The aim is to find, among 13 crystals with the rock-salt structure, a crystal whose bulk modulus is 171.97 GPa to within 4.00 GPa. Each candidate is calculated in turn with PBEsol using GPAW.

Here are the values of mean nearest-neighbour distance for the candidates, all from earlier calculations:

```json
[
  {"candidate": "SnC", "mean nearest-neighbour distance (Å)": 2.37},
  {"candidate": "LuBi", "mean nearest-neighbour distance (Å)": 3.07},
  {"candidate": "MgS", "mean nearest-neighbour distance (Å)": 2.59},
  {"candidate": "AlAs", "mean nearest-neighbour distance (Å)": 2.63},
  {"candidate": "CdS", "mean nearest-neighbour distance (Å)": 2.70},
  {"candidate": "SnBi", "mean nearest-neighbour distance (Å)": 3.13},
  {"candidate": "TaGe", "mean nearest-neighbour distance (Å)": 2.60},
  {"candidate": "GeS", "mean nearest-neighbour distance (Å)": 2.67},
  {"candidate": "LaTe", "mean nearest-neighbour distance (Å)": 3.19},
  {"candidate": "NaBr", "mean nearest-neighbour distance (Å)": 2.96},
  {"candidate": "TaAs", "mean nearest-neighbour distance (Å)": 2.61},
  {"candidate": "ZrP", "mean nearest-neighbour distance (Å)": 2.62},
  {"candidate": "HgSe", "mean nearest-neighbour distance (Å)": 2.84}
]
```

Among crystals with the rock-salt structure, earlier results indicate that a larger mean nearest-neighbour distance usually goes with a lower bulk modulus. That trend is used to guide the search.

LaTe was calculated first and gives a bulk modulus of 62.25 GPa.

The result is too low, so a crystal whose mean nearest-neighbour distance is smaller comes next. That is TaAs (2.61 Å), which gives 170.31 GPa.

That matches the target of 171.97 GPa, and the search ends after two runs.